### Screening sheets that contain gallium for a target band gap

Using PBE+D3(BJ) in the unnamed plane-wave code, I went through 13 sheets that contain gallium one at a time to find one with a band gap of 0.51 eV, allowing 0.06 eV.

I started from the mean nearest-neighbour distance values that earlier calculations had produced for the candidates:

```
candidate              form  mean nearest-neighbour distance (Å)
Ga3TlGe4Te4    single layer                               2.5474
Ga6TeSe3S2     single layer                               2.4411
GaS                4 layers                               2.3413
GaTlTeS        single layer                               2.6042
Ga3In3TeSe5        2 layers                               2.5396
Ga3SeS2            3 layers                               2.3679
AlGa2In3Se3S3      2 layers                               2.4907
GaInTe2            3 layers                               2.6961
ZnGa2S4            2 layers                               2.2838
GaTeCl         single layer                               2.3465
GaInTeSe           3 layers                               2.6380
GaIn3Se4           2 layers                               2.5871
Ga4In2SeS5         2 layers                               2.4050
```

Earlier results for sheets that contain gallium showed that those with a larger mean nearest-neighbour distance mostly had a smaller band gap, so I used that to guide the choice.

First I calculated Ga6TeSe3S2. Its band gap was 1.98 eV. Since the value was too high, I went for GaInTe2, with a larger mean nearest-neighbour distance of 2.6961 Å. It came out at 0.53 eV. That was within the tolerance of the target, so this crystal was the one I was looking for.